Among 17 crystals that contain aluminium, we want one with a Young's modulus of 70.00 GPa, accepting a deviation of up to 8.00 GPa. The candidates are run one by one with SevenNet-0 in SevenNet.

Below are the values of volume per atom for all candidates, as obtained in earlier calculations.

| candidate | structure | volume per atom (Å³) |
|---|---|---|
| Sc5AlN6 | C2/m | 11.014 |
| La3AlO6 | R-3 | 15.508 |
| La3TiAl2O9 | P-3m1 | 11.509 |
| MgZrAl2O6 | P4/mmm | 9.800 |
| AlCuPt | P3m1 | 14.324 |
| AlGaCu2O4 | Pc | 11.896 |
| Al5InSbAs4P | Cm | 24.838 |
| CaAlAsO | P6_3mc | 19.151 |
| Ta3Al3C5 | P6_3/mmc | 11.475 |
| Zn2Al2O5 | P6_3/mmc | 10.576 |
| BaAlGaH2O3 | P-62c | 13.367 |
| Al3Ga2As4P | R3m | 23.048 |
| Al5Ag2 | R-3m | 16.901 |
| PrAl2Ag2 | P4/nmm | 20.963 |
| Mn3Al3Ir2 | P-6m2 | 15.520 |
| Al2NiPd | P2_1/m | 13.503 |
| AlNi12Si2Ge | I4/mmm | 10.988 |

Among crystals that contain aluminium, a larger volume per atom has mostly gone together with a lower Young's modulus in earlier results. That trend helps decide which candidate to try next.

We started with AlNi12Si2Ge, which gives 143.66 GPa. The target lies lower, so we went to a crystal with a larger volume per atom: La3AlO6, at 15.508 Å³, which gives 101.18 GPa. The last two results define a straight line that reaches the target at a volume per atom of about 18.826 Å³. Among those left, CaAlAsO is closest (19.151 Å³), and its result is 76.70 GPa. With this value inside the tolerance, the search is complete and this crystal is the answer.